# Tuning the mean nearest-neighbour distance of FeNi2TeO6 (R3) by varying the biaxial strain in the (0001) plane

Goal: the biaxial strain in the (0001) plane at which FeNi2TeO6 (R3) has a mean nearest-neighbour distance of 1.985 Å, within 0.001 Å. Calculations with PET-OMat-S in UPET 0.3.1. Settings other than -2, -1, 0, +1 and +2 % cannot be run.

Run 1, at 0 %, gives 1.998 Å. Value too high. Because stretching a crystal usually moves its atoms apart, the search moves to -1 %. Result: 1.991 Å. The last two points, joined by a straight line, give about -1.9 %. Closest available is -2 %, giving 1.985 Å. That meets the target of 1.985 Å within tolerance after three runs. Search complete.